The aim of this search is to find the share of Ni replaced by Pt at which the formation energy of Al5CoNi3Ru (Amm2) reaches -0.79 eV/atom, within 0.01 eV/atom. Each run is a PBE calculation in VASP. No run can be made at settings other than 0, 33.3, 66.7 and 100 %.

A first run is made at 100 %. It gives -0.85 eV/atom.

Because the first run was made at an extreme setting and came out too low, every remaining choice lies on one side of it. The workflow therefore moves to 66.7 %, and this run returns -0.79 eV/atom. The search is complete after two runs, because this value is within the tolerance.